Reaching a wanted density in BaRuO3 (cubic perovskite): a scan of the pressure

The question here is which pressure brings the density of BaRuO3 (cubic perovskite) to 7.83 g/cm³ within 0.02 g/cm³. It is answered with PBEsol calculations in VASP. At settings other than 0, 2, 4, 6 and 8 GPa, no runs could be done.

We start at 0 GPa, which gives 7.51 g/cm³. Up to this point the value was too low. It is known that pressure raises the density, so the search moved to 4 GPa and obtained 7.67 g/cm³. From a straight line through the last two runs, the target should be reached near 8.0 GPa. The run at 8 GPa, the nearest available setting, gives 7.82 g/cm³. The result lies close enough to 7.83 g/cm³ to count as a match, and the search stopped here.

For reference, the runs above are listed in the table below in the order they were performed.

```
pressure (GPa)  density (g/cm³)
0                          7.51
4                          7.67
8                          7.82
```